Finding the strain along [100] under uniaxial stress that gives WSi2 (I4/mmm) the volume per atom we want

We want to find the strain along [100] under uniaxial stress at which WSi2 (I4/mmm) has a volume per atom of 13.41 Å³, give or take 0.01 Å³. To get there, we run rev-vdW-DF2 in CP2K. Keep in mind that the choices are -3, -2, -1 and 0 %. We can't do a run at any other setting.

First try: 0 %, which gives 13.66 Å³. We know that stretching a crystal usually gives it more volume. With the current value too high, the sensible next step is −1 %, and that gives 13.58 Å³. From a straight line through the last two runs, the target should be around −3.1 %. We run at −3 %, the nearest available setting, and get 13.41 Å³. This result meets the target within the tolerance, and with three runs made, we're finished.